Matching a wanted band gap within crystals that contain oxygen

Which of these 14 crystals that contain oxygen has a band gap of 1.234 eV, within 0.090 eV? The band gap is calculated for one candidate at a time with PW91+U in VASP.

For reference, the table below gives the volume per atom of the candidates, taken from earlier calculations.

```
candidate         structure  volume per atom (Å³)
CaCuO2               P4/mmm                 11.93
SnSiO4                 Cmmm                 10.21
Ta2Hg2O7              Fd-3m                 13.56
SiGeO4                 Cmmm                  8.86
MgZnSn2O6                R3                 11.56
BaTiO3     cubic perovskite                 13.30
BaMoO3     cubic perovskite                 13.53
CaCdO2               P4/mmm                 14.94
LaTiTeO2             P4/mmm                 19.43
LaTiSeO2             P4/mmm                 16.89
TiSiO4                 Cmmm                  9.48
LaTiSO2              P4/mmm                 15.66
ZnCdSn2O6                R3                 12.44
SrZnSn2O6                R3                 13.11
```

In earlier results for crystals that contain oxygen, the band gap was mostly smaller where the volume per atom was larger. This helps decide which candidate to try.

1. The first candidate is MgZnSn2O6. Its band gap comes out at 2.164 eV.
2. That is too high, so next is a crystal with a larger volume per atom. This is Ta2Hg2O7, at 13.56 Å³, and it gives 0.526 eV.
3. By a linear estimate, the target needs a volume per atom of about 12.70 Å³. Among the remaining crystals, ZnCdSn2O6 is closest at 12.44 Å³. Its result is 1.257 eV.

This is the one. No further candidates are needed.